## Which biaxial strain in the (0001) plane gives B2O3 (R-3c) the wanted volume per atom

The question here is which biaxial strain in the (0001) plane brings the volume per atom of B2O3 (R-3c) to 10.424 Å³, within 0.030 Å³. I ran rev-vdW-DF2 in VASP 6.6.1 to find it. The available runs cover 0, +1, +2 and +3 % and nothing in between.

The first run, at 0 %, gives 9.975 Å³. At this point the value was too low, and it is known that stretching a crystal usually gives it more volume. Following that, I tried +1 %, which gave 10.203 Å³. The linear estimate from the last two points is +2.0 %. I take +2 % as the nearest available setting. It gives 10.431 Å³. That is within the tolerance, so I ended the search here after three runs.